Goal: a density of 4.202 g/cm³ for Sr2NCl (R-3m), within 0.010 g/cm³, by choice of biaxial strain in the (0001) plane. The runs are done with PET-MAD-S 1.6 in UPET 0.3.1. Only the settings -4.5, -3, -1.5 and 0 % are available for runs.

We start at 0 % and obtain 4.020 g/cm³.

So far the result is too low. We know that stretching a crystal usually lowers its density. This points to -3 % as the next setting, which gives 4.207 g/cm³.

The result lies within the tolerance, and the target of 4.202 g/cm³ is met after two runs.

An interpolation between the runs places exactly 4.202 g/cm³ at about -2.92 %.